The task: among 15 crystals of space group P3m1, find one with a transverse speed of sound of 2.7 km/s, within 0.1 km/s. Each candidate takes a PBEsol calculation in SIESTA, run one after another. From earlier calculations we already know the volume per atom for each candidate:

```
candidate,volume per atom (Å³)
Mn2TeSe,27.710
Zn4TeS3,21.732
MgZnO2,11.921
GaInAs2,25.966
CaZn2SbAs,22.703
GaInSb2,32.097
Al3As2P,22.310
LiYTeSe,25.139
Hg4TeS3,27.830
InCuSeS,23.290
TiNb2MoN4,10.200
HfSiC2,13.036
ScAgS2,20.064
GaInP2,23.135
YGaN2,14.794
```

For crystals of space group P3m1, earlier results suggest that the transverse speed of sound is mostly lower when the volume per atom is larger. We let this guide the search. We start with HfSiC2. Its transverse speed of sound comes out as 3.0 km/s. Too high. We pick a crystal with a larger volume per atom, YGaN2 (14.794 Å³), and get 2.7 km/s. This is the crystal we were looking for.